Searching crystals of space group I-4m2 for a chosen volume per atom

Among 12 crystals of space group I-4m2, we search for one whose volume per atom equals 22.6 Å³ to within 0.6 Å³. Each candidate is calculated in turn with PBE in VASP 6.6.1. The following table gives the mean atomic mass, already available for all candidates.

```
candidate    mean atomic mass (u)
CoNiB2                       34.8
AlGa2Sb3                     88.6
Ga3BiP2                      80.0
Si2Ge3Pb                     80.2
Ti2Ta2Ni2C                   83.9
YTaO4                        55.6
Ti3NiPt2Ge3                  90.0
Na2TiPbO4                    45.6
Ga5AsN4                      48.0
Hf2TiSiO8                    46.7
In2TlP3                      87.8
Ge4TeSeS2                    70.2
```

Earlier results give a useful pointer here: among crystals of space group I-4m2, those with a higher mean atomic mass tend, in most cases, to have a larger volume per atom as well.

The first candidate is Ga3BiP2, and its volume per atom comes out as 24.6 Å³. Being above the target, this result leads us to Ge4TeSeS2, which has a lower mean atomic mass of 70.2 u. The calculation returns 22.7 Å³. This crystal is therefore the one being looked for, and the search stops.